The longitudinal speed of sound of crystals of space group Amm2: finding a suitable crystal

Which of 8 crystals of space group Amm2 has a longitudinal speed of sound of 4.65 km/s, within 0.04 km/s? To answer this, we calculate the longitudinal speed of sound of one candidate after another with Stillinger-Weber in LAMMPS.

The volume per atom of each candidate is known from earlier calculations and is listed in the following table.

```json
[
  {"candidate": "Hg4TeSeS2", "volume per atom (Å³)": 27.8},
  {"candidate": "Zn2Cd2TeSeS2", "volume per atom (Å³)": 25.1},
  {"candidate": "Cd4SeS3", "volume per atom (Å³)": 25.5},
  {"candidate": "Zn4TeS3", "volume per atom (Å³)": 22.2},
  {"candidate": "Zn2CdHg5Se4S4", "volume per atom (Å³)": 25.1},
  {"candidate": "ZnCd3Te2Se2", "volume per atom (Å³)": 29.3},
  {"candidate": "CdHg3SeS3", "volume per atom (Å³)": 25.7},
  {"candidate": "Zn3CdTe2SeS", "volume per atom (Å³)": 26.1}
]
```

Since earlier results for crystals of space group Amm2 show that a larger volume per atom mostly accompanies a lower longitudinal speed of sound, we let the volume per atom guide the choice.

We begin with CdHg3SeS3, for which the calculation gives 3.70 km/s. As the result is too low, we proceed to Zn4TeS3, whose volume per atom of 22.2 Å³ is smaller. The calculation gives 5.46 km/s. The value lies above the target, which points to a crystal with a larger volume per atom. For Zn2Cd2TeSeS2, with 25.1 Å³, the result is 4.64 km/s. The result matches the target of 4.65 km/s within the tolerance, so this is the crystal we were looking for.